The question was which of 14 crystals of space group P4/mmm that contain oxygen had an elastic constant C11 of 323.25 GPa, within 6.00 GPa. The elastic constant C11 was calculated for one candidate at a time with MACE-MPA-0 in MACE 0.3.16.

The formation energy of each candidate, known from earlier calculations, was as follows.

| candidate | formation energy (eV/atom) |
|---|---|
| KYNb2O6 | -2.71 |
| KHf2BiO6 | -2.77 |
| Ag6IClO2 | -0.21 |
| CaSn2PbO6 | -1.87 |
| NaLaHf2O6 | -3.42 |
| Ca2TaAlO6 | -3.15 |
| SrMgO2 | -2.50 |
| TiCdSeO2 | -1.70 |
| Ba2TaAlO6 | -3.07 |
| SrSn2PbO6 | -1.92 |
| In2CO | -0.02 |
| Ba2YNbO6 | -3.08 |
| KLaZr2O6 | -3.30 |
| Ca2CuBiO4 | -1.71 |

The search was guided by a trend seen earlier for crystals of space group P4/mmm that contain oxygen: where the formation energy was higher, the elastic constant C11 was mostly lower.

The first candidate was KHf2BiO6, whose elastic constant C11 came out as 289.35 GPa. The value lay below the target, so KLaZr2O6, with a lower formation energy (-3.30 eV/atom), followed. It gave 291.80 GPa. Since the value fell short of the target, the next candidate was NaLaHf2O6, with a lower formation energy of -3.42 eV/atom. Its result was 318.36 GPa. This was the crystal sought, and the search ended after three runs.